Finding a target band gap among crystals that contain tin

Which of 11 crystals that contain tin has a band gap of 0.85 eV, within 0.10 eV? I calculated the band gap with LDA in SIESTA, one candidate at a time. The structures used here were relaxed beforehand with PBE.

The table below gives the known mean atomic mass of every candidate.

```
candidate     structure  mean atomic mass (u)
Sr2HfSnO6         Fm-3m                    57
Si5Sn2Pb             Cm                    73
ZnSi2SnO7            C2                    32
AgPtSnSb         Pmn2_1                   136
Ba2TiSnO6        P4/mmm                    54
Zn3Pt3SnSb         Pmm2                   128
SnC         zinc blende                    65
CuSn          NiAs type                    91
Sr3ZrSn2O9        P-3m1                    49
Tl2CdSnTe4        I-42m                   144
SnPbSeS            Pmm2                   109
```

I relied on a trend seen in earlier results for crystals that contain tin: where the mean atomic mass is higher, the band gap mostly falls. I started with CuSn, which gives 0.00 eV. The result lies below the target, so the next candidate was SnC, with a lower mean atomic mass of 65 u. Its result is 0.92 eV. This crystal is the one I was looking for.